**Pressure required for a target mean nearest-neighbour distance in Ca2NbSnO6 (I4/m)**

This entry documents a search for the pressure at which Ca2NbSnO6 (I4/m) attains a mean nearest-neighbour distance of 2.105 Å (tolerance 0.001 Å), using r2SCAN in VASP. Results exist for the settings 0, 2.5, 5 and 7.5 GPa only. Intermediate settings were not computed.

A first calculation at 0 GPa gives 2.112 Å. As pressure usually brings the atoms closer together, and the value obtained so far was too high, the search continued with 5 GPa. The result was 2.097 Å. A straight line through the last two runs reaches the target at about 2.3 GPa. The nearest available setting is 2.5 GPa, which gives 2.105 Å. As the result falls within the tolerance, the search is complete.